A Sommerfeld coefficient of 21.5 mJ/(K²·mol of atoms), within 0.3 mJ/(K²·mol of atoms), is the target for a search among 13 crystals of three elements. Each candidate is calculated in turn with PBEsol+DMFT in w2dynamics 1.1.5 on the bands of Quantum ESPRESSO 7.5. The crystal structures had been relaxed beforehand with r2SCAN. The calculations assume a paramagnet at 600 K. The maximum instantaneous d-shell moment of each candidate is known from earlier calculations and is listed below.

| candidate | structure | max. instantaneous moment of a d shell (μB) |
|---|---|---|
| V6CN2 | P-31m | 1.803 |
| Ni2Si3Ge | Pn-3m | 0.973 |
| FeGePb | Ima2 | 2.328 |
| Ti3PO2 | P-3m1 | 1.597 |
| TaMo2N3 | R32 | 1.684 |
| SrNi2O6 | P-31m | 1.255 |
| Pd4SiGe | P4/mmm | 0.756 |
| VAlCo2 | P4/mmm | 1.938 |
| TiAlN2 | R-3m | 1.437 |
| AgPd2Sn | Heusler | 0.653 |
| Ta2Al3Ni | R-3m | 0.990 |
| VGaS2 | R-3m | 1.885 |
| TiV3W8 | P-4m2 | 2.071 |

Earlier results for crystals of three elements show that those with a larger maximum instantaneous d-shell moment mostly have a larger Sommerfeld coefficient. For crystals of three elements, this is used to guide the choice.

The first candidate is VAlCo2, with a calculated Sommerfeld coefficient of 8.5 mJ/(K²·mol of atoms).

With the result too low, FeGePb is calculated next, as its maximum instantaneous d-shell moment of 2.328 μB is larger. The value obtained is 21.6 mJ/(K²·mol of atoms).

The target of 21.5 mJ/(K²·mol of atoms) is met, so this is the crystal that was looked for.